Adjusting biaxial strain in the (0001) plane to reach a target mean nearest-neighbour distance in Ti2PBr (P-6m2)

At which biaxial strain in the (0001) plane does the mean nearest-neighbour distance of Ti2PBr (P-6m2) reach 2.5592 Å, within 0.0010 Å? We answer this with calculations using PBE in CP2K. For this question, the set of allowed settings is fixed: -1, 0, +1 and +2 %.

The first setting tried is 0 %, which gives 2.5449 Å. The next run uses +1 % and gives 2.5523 Å. This choice follows from two facts: the value so far is too low, and stretching a crystal usually moves its atoms apart. A linear estimate from the last two runs puts the target near +1.9 %. We use the closest available setting, +2 %. It gives 2.5594 Å. No further runs are needed, because this value is within the tolerance. In total, the search took three runs.